Which of the crystals that contain lutetium has the elastic constant C44 we are after?

Which of 11 crystals that contain lutetium has an elastic constant C44 of 86.22 GPa, to within 3.00 GPa? We calculate the elastic constant C44 for one candidate at a time, using SevenNet-0+D3(BJ) in SevenNet 0.13.0.

The table below lists the mean nearest-neighbour distance of each candidate, taken from earlier calculations.

| candidate | mean nearest-neighbour distance (Å) |
|---|---|
| La2LuAlO6 (R-3) | 2.0456 |
| Lu4Ti3O12 (R-3) | 1.9954 |
| Lu2AlGaO6 (R3) | 1.9951 |
| LaLuO3 (P3m1) | 2.2749 |
| LuScO3 (R-3c) | 2.0204 |
| LuTlAsCl (R3m) | 2.8333 |
| LaLuY2O6 (P3m1) | 2.2946 |
| LuIn3O6 (R3) | 2.1487 |
| Lu2AsPO8 (I-4m2) | 1.7325 |
| LuGa2InO6 (P-3m1) | 2.0005 |
| Lu4P2O3 (P-6m2) | 2.3487 |

In earlier results for crystals that contain lutetium, the mean nearest-neighbour distance and the elastic constant C44 mostly move in opposite directions, with a larger mean nearest-neighbour distance going with a lower elastic constant C44. This tells us which candidate to pick. We start with Lu4Ti3O12, whose elastic constant C44 comes out as 106.89 GPa. Since the value is too high, we look for a larger mean nearest-neighbour distance. LuIn3O6 has 2.1487 Å, and its result is 57.58 GPa. A straight line through the last two results puts the target at a mean nearest-neighbour distance of about 2.0597 Å. Of the crystals left, La2LuAlO6 comes nearest, with 2.0456 Å, and it gives 46.80 GPa. The result for La2LuAlO6 has moved away from the target, against the rule of thumb, so mean nearest-neighbour distance is not all that counts. We carry on with the search. Since the value is too low, we look for a smaller mean nearest-neighbour distance. LuGa2InO6 has 2.0005 Å, and its result is 87.83 GPa. This is within the tolerance, so this crystal is the one we were looking for.